### Value of biaxial strain in the (110) plane giving a required volume per atom for YO (zinc blende)

Sought: the biaxial strain in the (110) plane at which YO (zinc blende) has a volume per atom of 17.896 Å³, within 0.020 Å³. Calculated with CHGNet 0.3.0 in the chgnet package. Runs are possible only at the following settings: -2, -1, 0, +1 and +2 %.

The search starts at +2 %, with a result of 18.352 Å³. The value so far is too high. Since stretching a crystal usually gives it more volume, the next run uses 0 %, which gives 18.071 Å³. Taking the last two runs as a straight line, the target falls at about -1.2 %. The closest setting available, -1 %, yields 17.980 Å³. The last two runs, joined by a straight line, put the target at about -1.9 %. The run at -2 %, nearest available, gives 17.899 Å³. That is close enough to the target, so the search stops here.